We search 12 crystals of space group P-3m1 that contain aluminium for one with a maximum zone-centre phonon frequency without LO shift of 328.7 cm⁻¹ within 30.0 cm⁻¹, calculating maximum zone-centre phonon frequency without LO shift with PBEsol in VASP 6.6.1 for one candidate at a time.

Earlier calculations give the mean nearest-neighbour distance of each candidate:

| candidate | mean nearest-neighbour distance (Å) |
|---|---|
| Al3NiCu | 2.407 |
| K2Al2Sb2O7 | 1.962 |
| Cs2AlCuCl6 | 2.598 |
| KAlMo2O8 | 1.859 |
| NbAl | 2.815 |
| Na2AlGaO4 | 2.010 |
| AlIn2As3 | 2.727 |
| Zr4Al2CN | 2.444 |
| Y3Mg2Al | 3.171 |
| BeAl2C2 | 2.022 |
| AlIn2N3 | 2.201 |
| AlIn2P3 | 2.626 |

For crystals of space group P-3m1 that contain aluminium, a lower maximum zone-centre phonon frequency without LO shift is mostly found together with a larger mean nearest-neighbour distance, according to earlier results. Candidates are chosen accordingly. For Y3Mg2Al, the first candidate, the calculated maximum zone-centre phonon frequency without LO shift is 242.3 cm⁻¹. The result is too low. Next is a crystal with a smaller mean nearest-neighbour distance: NbAl, with 2.815 Å. It gives 346.0 cm⁻¹. As this result lies within tolerance of the target value, this crystal is the one sought.